### Locating a required band gap among crystals that contain scandium

Among 11 crystals that contain scandium, a crystal with a band gap of 3.060 eV, within 0.100 eV, is sought. Candidates are calculated one after another with PBEsol, using Quantum ESPRESSO. Values of mean atomic mass, already available for each candidate, are as follows.

| candidate | mean atomic mass (u) |
|---|---|
| ScTaO4 (Pc) | 48.32 |
| SrSc2TiO6 (P4/mmm) | 32.14 |
| SrLaScO4 (I4mm) | 47.93 |
| LaScIr4 (F-43m) | 158.79 |
| ScIn3N4 (Pm) | 55.68 |
| ScAl4Ga3N8 (Pm) | 29.63 |
| ScNi5 (P6/mmm) | 56.40 |
| Sc3AuRh2 (P-3m1) | 89.61 |
| ScAl2N3 (P3m1) | 23.49 |
| ScAlGa3InN6 (R3) | 40.00 |
| Rb3ScCl6 (Fm-3m) | 51.41 |

Among crystals that contain scandium, earlier results indicate that a higher mean atomic mass mostly goes with a smaller band gap. The search uses this as a guide.

Beginning with SrLaScO4, the calculation yields a band gap of 3.297 eV. Because the result lies above the target, the choice falls on a crystal with a higher mean atomic mass, namely ScIn3N4 (55.68 u). The calculated value is 0.712 eV. The result lies below the target. Moving to a lower mean atomic mass, the next candidate is ScTaO4 (48.32 u), which gives 2.986 eV. This crystal is therefore the one sought, and the search ends here.